Determination of the pressure at which Y2HfGeO7 (Cm) reaches a specified volume per atom

The question addressed here is what pressure gives Y2HfGeO7 (Cm) a volume per atom of 11.8 Å³, within 0.1 Å³. It is answered by a sequence of PBE calculations in the unnamed code. Calculations are available only at the following settings: 0, 2.5, 5, 7.5 and 10 GPa.

The initial setting is 5 GPa, and the corresponding result is 12.3 Å³. So far the result is too high. It is known that pressure lowers the volume per atom. The search therefore moves to 7.5 GPa, which yields 12.1 Å³. The straight line defined by the last two runs meets the target at approximately 11.2 GPa. The next run is therefore made at 10 GPa, the nearest available setting, giving 11.8 Å³. With 11.8 Å³ at 10 GPa, the target is reached. The search required three runs.

For reference, all runs are summarised below in chronological order.

| pressure (GPa) | volume per atom (Å³) |
|---|---|
| 5 | 12.3 |
| 7.5 | 12.1 |
| 10 | 11.8 |